## Target density of MgCr4NiO8 (F-43m): scan over biaxial strain in the (111) plane

Calculations with PBEsol in Quantum ESPRESSO 7.5 were run for MgCr4NiO8 (F-43m) to find the biaxial strain in the (111) plane giving a density of 4.89 g/cm³, within 0.01 g/cm³. Runs were limited to 0, +1.2, +2.4 and +3.6 %, and the answer was sought among these settings only.

The first run, at +3.6 %, gave 4.70 g/cm³. So far the value had been too low. It is established that stretching a crystal usually lowers its density, so +2.4 % was chosen for the next run, and it gave 4.77 g/cm³. A straight line through the last two runs reached the target at about +0.3 %. The nearest available setting was 0 %, which gave 4.89 g/cm³. This was close enough to the target, and we stopped the search at that point.